The question addressed here is at which share of As replaced by P the mean nearest-neighbour distance of AlInAs2 (P-4m2) reaches 2.449 Å, within 0.004 Å, and calculations with VASP 6.6.1 at the PBEsol level are used to answer it. In practice this question can only be addressed at 0, 25, 50, 75 and 100 %, since these are the only settings at which runs are possible.

The search begins at 25 %, where the result is 2.461 Å. Being too high, the value calls for a second run to find the direction, and at 75 % this yields 2.431 Å. A linear estimate based on the two latest runs gives roughly 45 %, and the calculation at the closest available setting, 50 %, returns 2.451 Å. The result is therefore close enough to the target, and the search concluded after three runs.